Among 10 crystals with the fluorite structure, one is sought whose electronic permittivity equals 3.4 within 0.1. The candidates are calculated one after the other with PBEsol in Quantum ESPRESSO.

The table below lists the band gap of each candidate, as obtained in earlier calculations.

```
candidate  band gap (eV)
ZrO2                3.33
CaF2                7.24
BaCl2               5.50
MgF2                6.23
SrH2                0.53
SrF2                6.89
BaF2                6.77
SrBr2               4.13
PbF2                4.31
BeF2                6.28
```

The choice is guided by earlier results for crystals with the fluorite structure: where the band gap is larger, the electronic permittivity mostly takes a smaller value.

The first crystal calculated is CaF2, with a result of 2.3. The result lies below the target. The next choice is therefore PbF2, whose band gap of 4.31 eV is smaller. Its result is 3.4. This crystal therefore satisfies the condition, and the search ends after two runs.